Question: at which biaxial strain in its plane does the work function of GePbSe2S2 (single layer) reach 6.040 eV, within 0.010 eV? We answer this with LDA calculations in CP2K 2026.2. Only the settings 0, +0.8, +1.6 and +2.4 % are available for runs.

We start at +0.8 %. The result is 5.974 eV. Too low so far. We do not yet know which way to move, so we test +1.6 %. This gives 6.041 eV. That is close enough to 6.040 eV. We stop after two runs. Interpolated between the runs, the setting for exactly 6.040 eV is about +1.588 %.